This page tracks a search among 9 crystals that contain selenium. The goal is a volume per atom of 31.527 Å³, give or take 0.400 Å³. Candidates are calculated one by one with rev-vdW-DF2 in VASP 6.6.1.

The table below gives the known mean atomic mass of each candidate.

| candidate | structure | mean atomic mass (u) |
|---|---|---|
| Ti4Te7Se | Pm | 97.0 |
| WMoTeSeS2 | P3m1 | 91.7 |
| In2SeS | Pnma | 85.2 |
| Ge2BiAsSe5 | P3m1 | 91.6 |
| MnSeS | P2/m | 55.3 |
| Hf2TiTe2Se4 | P3m1 | 108.4 |
| CrMoSe2S2 | P3m1 | 61.7 |
| SbSeI | Pnma | 109.2 |
| W4TeSe4S3 | Pm | 106.3 |

Among crystals that contain selenium, a higher mean atomic mass mostly goes with a larger volume per atom. This comes from earlier results. It helps us pick the next candidate.

The first candidate is WMoTeSeS2. Its volume per atom comes out as 20.171 Å³. Too low. We move to a higher mean atomic mass and try SbSeI (109.2 u). The result is 31.636 Å³. This crystal meets the target of 31.527 Å³ within the tolerance. We stop here, after two runs.